Search for the biaxial strain in the (11-20) plane that gives HgS (P3_221) the wanted density

Calculations with HSE06+D3 (VASP 6.6.1) were used to establish which biaxial strain in the (11-20) plane brings the density of HgS (P3_221) to 7.680 g/cm³, with a tolerance of 0.020 g/cm³. Only the settings -1.5, -0.75, 0, +0.75 and +1.5 % were accessible in the calculations.

Starting at 0 %, the calculation yields 7.604 g/cm³.

It is known that stretching a crystal usually lowers its density. With the current value too low, -1.5 % is chosen next and yields 7.769 g/cm³.

The linear estimate based on the last two runs is about -0.69 %. Running at the nearest available setting, -0.75 %, yields 7.684 g/cm³.

Since this is within the tolerance, no further runs are needed, and the search is complete after three runs.

In the table that follows, each run mentioned above appears in the order in which it was performed.

| strain (%) | density (g/cm³) |
|---|---|
| 0 | 7.604 |
| -1.5 | 7.769 |
| -0.75 | 7.684 |